### Searching sheets that contain molybdenum for a target work function

Which of 14 sheets that contain molybdenum reaches a work function of 5.97 eV within 0.07 eV? I address this with LDA calculations in SIESTA, one candidate after another. From earlier calculations, I have the following values of mean nearest-neighbour distance for the candidates.

| candidate | form | mean nearest-neighbour distance (Å) |
|---|---|---|
| TaMoSe4 | single layer | 2.55 |
| MoSnSe4 | single layer | 2.57 |
| TaMoS4 | 2 layers | 2.41 |
| VMoS4 | single layer | 2.34 |
| TaMoSe3S | single layer | 2.47 |
| IrMoO4 | single layer | 2.01 |
| MoSnS4 | 2 layers | 2.43 |
| ReMoTe4 | single layer | 2.69 |
| IrMoSe4 | single layer | 2.53 |
| ReMoS4 | 3 layers | 2.37 |
| NbMoS4 | single layer | 2.41 |
| MoTeSe | 2 layers | 2.59 |
| ReMoSe4 | single layer | 2.51 |
| MoTe2 | 2 layers | 2.73 |

Since earlier results for sheets that contain molybdenum mostly pair a larger mean nearest-neighbour distance with a smaller work function, I use the mean nearest-neighbour distance to pick which candidate to try.

For the first candidate, VMoS4, the calculation gives 6.20 eV. With the result above the target, I move to TaMoS4, whose mean nearest-neighbour distance of 2.41 Å is larger. The calculation gives 6.16 eV. The result exceeds the target. I therefore choose TaMoSe3S, whose mean nearest-neighbour distance is larger at 2.47 Å, and obtain 5.82 eV. Following a straight line through the last two results, the target should lie near a mean nearest-neighbour distance of 2.44 Å. The closest remaining candidate, MoSnS4 at 2.43 Å, gives 5.97 eV. I therefore take this crystal as the one I was looking for, since its result meets the target within the tolerance. In total I made four runs.